Finding the pressure that gives Nb4Pd3P8 (P-4m2) a wanted mean nearest-neighbour distance

We want the mean nearest-neighbour distance of Nb4Pd3P8 (P-4m2) to come to 2.4783 Å, within 0.0020 Å, by changing the pressure. Calculations with PBE in VASP show when it does. The choice is limited to 0, 3, 6, 9 and 12 GPa, the only settings at which runs can be made.

A first run at 0 GPa gives 2.5127 Å. Because pressure usually brings the atoms closer together, a value that is too high points to 6 GPa. That run gives 2.4880 Å. Draw a straight line through the last two results: it hits the target near 8.4 GPa. The nearest setting we can use is 9 GPa, and it gives 2.4770 Å. The result is within the tolerance, so no more runs are needed. The search took three runs.